Which of these 14 crystals of space group P-43m has a band gap of 4.3 eV, within 0.1 eV? We calculate the band gap for one candidate at a time, using PBEsol in the unnamed plane-wave code.

Here is the volume per atom for each candidate, as found in earlier calculations:

```
candidate  volume per atom (Å³)
ScAl3N4                    11.4
GaAl3As4                   22.8
GaAl3N4                    10.7
HfO2                       10.8
Si7C                       17.2
Ge7Sn                      24.3
Ga4SbAs3                   24.1
Al3GaSb4                   29.0
HfSi7                      21.9
ZrSi7                      22.0
Si7Ge                      20.3
Ga3AlN4                    11.2
Ga3InP4                    21.4
GaIn3P4                    24.0
```

We can use a trend seen in earlier results for crystals of space group P-43m. Those with a larger volume per atom mostly have a smaller band gap, which tells us where to look.

We begin with Ga4SbAs3, and the result is 0.0 eV.

We are below the target, which points to a smaller volume per atom. The next candidate is HfO2, with a volume per atom of 10.8 Å³, and it gives 4.3 eV.

We have found our crystal, so the search is finished.